Setting the film height of Bi4Te3Se3 (single layer) by adjusting the biaxial strain in its plane

The aim is to find the biaxial strain in its plane giving Bi4Te3Se3 (single layer) a film height of 7.40 Å, accurate to 0.01 Å. Each run is a PBE calculation in VASP 6.6.1. Any answer must be taken from the settings that can actually be run, which are 0, +0.75, +1.5 and +2.25 %.

At 0 %, the first value obtained is 7.45 Å. With the first run at the end of the available range and its result too high, the search can only move one way. Next is +1.5 %, which gives 7.34 Å.

A linear estimate from the last two runs gives about +0.68 %. The nearest setting we can use is +0.75 %, and it yields 7.39 Å. That is within the tolerance, and the search is complete.